This section searches 11 crystals of space group C2/m that contain carbon for a mean nearest-neighbour distance of 2.221 Å, with a tolerance of 0.004 Å. Each candidate is calculated in turn with PBEsol using GPAW.

For all candidates, the mean atomic mass is already available, as listed below.

| candidate | mean atomic mass (u) |
|---|---|
| Cr6C5 | 34 |
| Al8Si3C3 | 24 |
| HfTiNb2C4 | 58 |
| Al8Ge3C3 | 34 |
| HfTa4C5 | 96 |
| Al8Sn3C3 | 43 |
| TiTaAl2C4 | 41 |
| Si7C | 26 |
| Rb4PdPtC4 | 69 |
| TaWC2 | 97 |
| TiTaWC3 | 75 |

Earlier results for crystals of space group C2/m that contain carbon show that those with a higher mean atomic mass mostly have a larger mean nearest-neighbour distance. This guides the choice of candidates.

The calculation for TiTaAl2C4, taken first, yields 2.146 Å.

The result lies below the target. The search therefore moves to HfTiNb2C4, whose mean atomic mass is higher at 58 u, and obtains 2.201 Å.

A linear estimate from the last two results puts the target near a mean atomic mass of 64 u. The nearest remaining candidate is Rb4PdPtC4 (69 u), which yields 2.150 Å.

The calculation for Rb4PdPtC4 did not bring the result closer to the target, which shows that factors other than the mean atomic mass play a part. The search goes on. To raise the value, the next candidate is HfTa4C5, with a higher mean atomic mass of 96 u. Its result is 2.221 Å.

With this result the search for a crystal matching 2.221 Å is complete.